Which of the 8 crystals of the WC type that contain molybdenum has a density of 9.73 g/cm³, to within 0.30 g/cm³? The density is calculated for one candidate at a time with PBE in CP2K.

Below, the candidates are listed together with their mean atomic mass, which is known beforehand.

```
candidate	mean atomic mass (u)
PtMo	145.52
IrMo	144.09
MoP	63.46
RhMo	99.43
AgMo	101.91
MoC	53.98
CoMo	77.44
MoN	54.98
```

In earlier results for crystals of the WC type that contain molybdenum, crystals whose mean atomic mass is higher mostly have a density that is higher as well. This trend steers the search.

First, RhMo is calculated, giving 11.08 g/cm³. The result lies above the target. We therefore move to a lower mean atomic mass and try CoMo (77.44 u), which gives 9.61 g/cm³. This is the crystal the search was looking for, so it ends here.